From 10 crystals that contain barium, find one with a transverse speed of sound of 2.07 km/s, to within 0.09 km/s. Candidates are calculated singly with SevenNet-l3i5 in SevenNet. From earlier calculations, the candidates have the volumes per atom shown in the table.

```
candidate          structure  volume per atom (Å³)
Ba3Zr2HfO9            P4/mmm                  15.2
Ba2GaSbO6             P4/mmm                  13.9
BaTaO3      cubic perovskite                  14.1
BaPd4O8                 R-3m                  16.2
BaPbSO5                   Cm                  17.8
BaSr2Ru3O9              Cmmm                  12.9
BaZrAl2O6             P4/mmm                  10.8
Ba2ZrSnO6             P4/mmm                  15.0
Ba2Si           antifluorite                  43.9
Ba2ZrTiO6              Fm-3m                  14.2
```

For crystals that contain barium, earlier results suggest that a larger volume per atom mostly comes with a lower transverse speed of sound. The candidates are picked with this in mind.

First comes BaPbSO5. Its transverse speed of sound is 1.54 km/s.

To bring the value up, BaSr2Ru3O9 is taken next, since its volume per atom is smaller (12.9 Å³). The result is 3.08 km/s.

From the last two results, a linear estimate points to a volume per atom of about 16.1 Å³. Of the remaining crystals, BaPd4O8, at 16.2 Å³, is nearest. It gives 2.40 km/s.

Based on the results so far and the search rule, the volume per atom of the wanted crystal should lie between 16.2 Å³ and 17.8 Å³. None of the untried candidates has a value there, so the search stops without a result. The closest value, 2.40 km/s, belongs to BaPd4O8.